**Picking one of the point defects in crystals that contain tin by its maximum gap near the Fermi level**

Out of 11 point defects in crystals that contain tin, I wanted one whose maximum gap near the Fermi level came to 0.72 eV within 0.02 eV. I ran PBE+D3(BJ) calculations in GPAW 26.7.0, one candidate after another.

Earlier calculations had given the change in volume per atom for every candidate, listed below.

| candidate | crystal structure | defect | change in volume (%) |
|---|---|---|---|
| SrSnNCl | R3m | 25% Tl | -1.857 |
| Sn2SeS3 | P3m1 | Ga-doped, +1% biaxial strain in the (0001) plane, cell of 24 atoms | -3.987 |
| SnS2 | CdI2 type | Bi-doped, −2.4% biaxial strain in the (0001) plane, cell of 27 atoms | 0.473 |
| ZrSn2S6 | P-3m1 | Ta-doped, cell of 36 atoms | -1.547 |
| ZrSnSe3S | P3m1 | Br-doped, cell of 24 atoms | 0.898 |
| HfSnSe4 | P-3m1 | I-doped, cell of 24 atoms | 1.433 |
| HfSnSeS3 | P3m1 | Br-doped, cell of 24 atoms | 0.677 |
| SnSeS | P3m1 | 11.1% P, +0.75% biaxial strain in the (0001) plane | -3.077 |
| Sn4Se5S3 | Cm | P-doped, cell of 24 atoms | -2.821 |
| ZrHfSnS6 | P3m1 | Bi-doped, cell of 36 atoms | 2.109 |
| TiSnF8 | Cmmm | Pb-doped, cell of 40 atoms | 4.248 |

In earlier results for point defects in crystals that contain tin, the maximum gap near the Fermi level was mostly larger when the change in volume per atom was larger, which I used to pick the next candidate.

I started with Pb-doped TiSnF8, which gave 2.95 eV.

Since the value was too high, I went for SnSeS with 11.1% P, with a smaller change in volume per atom of -3.077 %. It came out at 0.43 eV.

The last two points, on a straight line, pointed to a change in volume per atom of about -2.234 %. Among the remaining crystals, SrSnNCl with 25% Tl with -1.857 % was closest. It gave 0.23 eV.

The step to SrSnNCl with 25% Tl led away from the target, against expectation, so the change in volume per atom did not tell the whole story. The search continued. Since the value was too low, I went for Bi-doped SnS2, with a larger change in volume per atom of 0.473 %. It came out at 0.72 eV.

Since that was close enough to 0.72 eV, this crystal was the one sought.